The question addressed here is which of 9 crystals that contain titanium reaches a minimum direct gap of 4.470 eV, with a tolerance of 0.030 eV. It is answered by calculating the minimum direct gap with PBEsol in VASP, candidate by candidate. Earlier calculations provide the mean nearest-neighbour distance for every candidate, as given in the following table.

| candidate | mean nearest-neighbour distance (Å) |
|---|---|
| ZrTiGe2O8 (I-4m2) | 1.8009 |
| TiSi2SnO8 (I-4m2) | 1.7009 |
| TiO2 (C2/m) | 1.8521 |
| TiGe2O6 (C2/c) | 1.7608 |
| La4Ti3O12 (R-3) | 2.0147 |
| TiSi2GeO8 (P3) | 1.6467 |
| Ba3HfTi2O9 (P4mm) | 2.1619 |
| Ba3TiAl2O8 (Cm) | 1.9706 |
| Mg4HfTiO8 (C2/m) | 1.9851 |

Previous results for crystals that contain titanium suggest that the minimum direct gap is mostly smaller when the mean nearest-neighbour distance is larger, and the candidates are chosen accordingly. The search begins with TiO2, for which the calculated minimum direct gap is 2.948 eV. This lies below the target. With its smaller mean nearest-neighbour distance of 1.6467 Å, TiSi2GeO8 is calculated next and gives 4.489 eV. With this result inside the tolerance, the crystal sought has been found after two runs.